I wanted to find out which of 16 films with (10-10) faces had a surface energy of 1.53 J/m², within 0.08 J/m². The candidates were calculated one at a time with PET-OMat-S in UPET.

Before the search, the mean nearest-neighbour distance of each candidate was collected from earlier calculations:

| candidate | crystal structure | film | mean nearest-neighbour distance (Å) |
|---|---|---|---|
| AlNi(10-10) | R-3m | 5.5 Å | 2.4095 |
| ZrTiN2(10-10) | R-3m | 4.5 Å | 2.0060 |
| Ti2O(10-10) | CdI2 type | 7.7 Å | 2.0751 |
| Pt2Si(10-10) | P-62m | 11.2 Å | 2.4245 |
| AlN(10-10) | wurtzite | 5.4 Å | 1.8004 |
| AlSb(10-10) | wurtzite | 3.8 Å | 2.6473 |
| AuSn(10-10) | NiAs type | 11.3 Å | 2.8133 |
| NiSb(10-10) | NiAs type | 13.7 Å | 2.5527 |
| Al3Ni2(10-10) | P-3m1 | 10.5 Å | 2.4074 |
| NiPd5(10-10) | P-3m1 | 7.2 Å | 2.6197 |
| SiGe5C6(10-10) | P31m | 9.5 Å | 1.7442 |
| Pd6Si2Ge(10-10) | P-62m | 11.3 Å | 2.4332 |
| CrSb(10-10) | NiAs type | 7.0 Å | 2.7103 |
| PdTe(10-10) | NiAs type | 7.2 Å | 2.7439 |
| Cu2Ag(10-10) | P-3m1 | 11.7 Å | 2.5429 |
| TaCr2(10-10) | P6_3/mmc | 12.6 Å | 2.5125 |

For films with (10-10) faces, earlier results had shown that a larger mean nearest-neighbour distance mostly went with a lower surface energy. The next candidate was chosen with this in mind.

I started with CrSb(10-10), which gave 0.90 J/m². To bring the value up, a candidate with a smaller mean nearest-neighbour distance was needed. The choice was Pd6Si2Ge(10-10), at 2.4332 Å, and its result was 1.33 J/m². A linear estimate from the last two results placed the target at a mean nearest-neighbour distance of about 2.3043 Å. The nearest candidate left was Al3Ni2(10-10) (2.4074 Å), which gave 2.18 J/m². To bring the value down, a candidate with a larger mean nearest-neighbour distance was needed. The choice was Pt2Si(10-10), at 2.4245 Å, and its result was 1.37 J/m². Because the result was too low, the search turned to a smaller mean nearest-neighbour distance. AlNi(10-10), with a mean nearest-neighbour distance of 2.4095 Å, gave 1.55 J/m². Since this was close enough to 1.53 J/m², this crystal was the one looked for and the search ended after five runs.